The question addressed here is which biaxial strain in its plane gives LaBiS2O (single layer) an electron affinity of 4.36 eV, to within 0.01 eV. Runs are carried out with r2SCAN+rVV10 in VASP. The crystal structures were relaxed beforehand with PBE, a different method from the one used for the values here. Calculations can be run only at the following settings: 0, +1, +2 and +3 %.

The search begins at +3 %, where the value is 4.42 eV.
Next is +1 %, which gives 4.35 eV. It was chosen because the first run, at an extreme of the range, gave a value above the target, so only one side of the range was left to search.
With this the target of 4.36 eV is met to within tolerance, and no further runs are needed.